## The pressure that gives NbP (I4_1md) a chosen elastic constant C12

Runs with PBEsol in VASP 6.6.1 determine the pressure at which NbP (I4_1md) has an elastic constant C12 of 207.9 GPa, within 5.0 GPa. Only the settings 0, 3, 6 and 12 GPa are available for this search.

A first run at 6 GPa returns 193.3 GPa. This is below the target. One run does not show which way to move, so a second run follows at 3 GPa. It gives 180.8 GPa. By a linear estimate from the last two runs, the target lies at about 9.5 GPa. At the nearest setting, 12 GPa, the result is 217.9 GPa. The settings 6 GPa and 12 GPa are neighbours, and the target of 207.9 GPa lies between their results, but neither result falls within the tolerance. The closest is 12 GPa, with 217.9 GPa. A straight line between the two results reaches the target at about 9.6 GPa.